For Al2SbAs (P-4m2), the share of As replaced by P is sought at which the density amounts to 3.63 g/cm³, with a tolerance of 0.02 g/cm³. Calculations with PBE in CP2K serve to find it. The settings open to calculation are restricted to 0, 25, 50, 75 and 100 %.

A first calculation is made at 75 %, giving 3.52 g/cm³. The result lies below the target, and one run does not indicate the direction of change. A second run is therefore made at 25 %, giving 3.76 g/cm³. From a straight line through the two most recent results, the target is expected at about 52 %. At 50 %, the closest setting available, 3.64 g/cm³ is obtained. With this result the target of 3.63 g/cm³ is reached within the tolerance, and the search is ended.